Which of 9 crystals that contain silicon has a band gap of 4.44 eV, to within 0.20 eV, is determined by calculating one candidate after another with vdW-DF3-opt1 in Quantum ESPRESSO. Values of mean nearest-neighbour distance from earlier calculations are given below for all candidates.

\begin{tabular}{lrr}
\hline
candidate & structure & mean nearest-neighbour distance (Å) \\
\hline
Mo3Si4Ge2 & C2 & 2.577 \\
SiO2 & rutile & 1.771 \\
SiSe2 & rutile & 2.413 \\
InSiTe3 & P-31m & 2.584 \\
LiCdAgSiSe4 & I-4 & 2.408 \\
SiO2 & Pa-3 & 1.826 \\
NiPd2RuSi4 & Pm & 2.382 \\
Ca2SiO4 & I4/mmm & 1.938 \\
Be2SiSnP4 & I-4 & 2.222 \\
\hline
\end{tabular}

In earlier results for crystals that contain silicon, the mean nearest-neighbour distance and the band gap mostly change in opposite directions. This relation, limited to crystals that contain silicon, served as a guide in the search. The search is started with SiO2 (rutile), which gives 5.40 eV. With the result above the target, Ca2SiO4 is selected next for its larger mean nearest-neighbour distance of 1.938 Å. This yields 4.32 eV. As this value lies within the tolerance of the target, the search among the crystals was concluded with this candidate.